To find the strain along [0001] under uniaxial stress at which KAgMo2C2 (P-6m2) has a transverse strain of -0.20 % (within 0.03 %), I ran PBE calculations in GPAW 26.7.0. Calculations can only be done at -1.5, -0.75, +0.75 and +1.5 %.

Starting at +0.75 %, the result is -0.15 %. So far the value is too high. The next setting follows from the fact that a crystal that is stretched in one direction usually shrinks across it, which points to +1.5 %. Its result is -0.29 %. The search ends without a match. The results for +0.75 % and +1.5 %, which are adjacent settings, bracket -0.20 %, yet both miss the tolerance. Best is +0.75 % with -0.15 %, and interpolating linearly gives about +1.02 %.